## Tuning the lattice parameter a of Cr2GaCo (Heusler) through the pressure

The lattice parameter a of Cr2GaCo (Heusler) is to be brought to 5.872 Å, within 0.004 Å, by choosing the pressure. Calculations use PBE in Quantum ESPRESSO. Only the settings 0, 1.5, 3, 4.5 and 6 GPa are available for calculation.

A first calculation at 6 GPa gives 5.840 Å.

The last result was too low. The relevant physical fact is that pressure usually shortens the lattice parameters. Accordingly, 4.5 GPa was chosen next. This run gave 5.856 Å.

A straight line through the last two runs reaches the target at about 3.0 GPa. The nearest available setting is 3 GPa, which gives 5.874 Å.

This is within the tolerance. The search is complete.